The pressure that gives ZnPt2Sn (F-43m) a chosen mean nearest-neighbour distance

The target is a mean nearest-neighbour distance of 2.7051 Å for ZnPt2Sn (F-43m), within 0.0040 Å. The setting to vary is pressure. Each run uses PBEsol in GPAW. The settings at which a calculation may be performed are restricted to 0, 4, 8, 12 and 16 GPa.

At 0 GPa, the first run yields 2.7643 Å. So far the result was too high. It is known that pressure usually brings the atoms closer together. That pointed to 4 GPa as the next setting. The run gave 2.7426 Å. A linear estimate from the last two runs points to about 10.9 GPa. The run at 12 GPa is the nearest possible. Its value is 2.7063 Å. This result is within the tolerance. In total the search used three runs.